At which pressure does the volume per atom of HfSnO4 (P4/mmm) reach 10.62 Å³, within 0.03 Å³? Calculations with PET-OMat-S+D3(BJ) in UPET 0.3.1 answer this. The settings open to calculation are 0, 4, 8 and 12 GPa, and no others.

A first run at 0 GPa yields 10.97 Å³.

So far the result is too high, and because pressure lowers the volume per atom, the search moves to 8 GPa: 10.63 Å³.

The result is within the tolerance, and the search stops.